Among 11 crystals of 5 elements, we look for one with a transverse speed of sound of 1.61 km/s, within 0.07 km/s. The transverse speed of sound is calculated with PET-OMat-S using UPET, for one candidate after another.

Each candidate's volume per atom has been calculated before, and the values are summarised below.

| candidate | volume per atom (Å³) |
|---|---|
| CuAgHgGeTe4 (Ama2) | 31.580 |
| AlIn4BAs5P (Cm) | 25.035 |
| Y4Ti2MnCuO12 (P-1) | 11.804 |
| Al2InB3SbAs5 (Cm) | 20.274 |
| MgZnCd2Te2S2 (P1) | 28.462 |
| GaIn3Sb2AsP (Pm) | 30.466 |
| TiNbAl3NiRu4 (Amm2) | 14.122 |
| Cd2Ge2Bi2AsP (C2) | 30.031 |
| MgCdGePbO6 (R3) | 12.082 |
| MgZnCd2TeS3 (P1) | 26.052 |
| Hf2TaNbC2N2 (R3m) | 11.599 |

For crystals of 5 elements, a larger volume per atom has mostly gone together with a lower transverse speed of sound in earlier results. We use this to decide which candidate to try. For the first candidate, MgZnCd2TeS3, the transverse speed of sound is 2.12 km/s. This is too high, so a crystal with a larger volume per atom comes next: CuAgHgGeTe4, with 31.580 Å³. It gives 1.29 km/s. A straight line through the last two results puts the target at a volume per atom of about 29.449 Å³. Of the remaining candidates, Cd2Ge2Bi2AsP comes nearest, with 30.031 Å³, and gives 1.63 km/s. With this result the search ends: this crystal is the one that was looked for.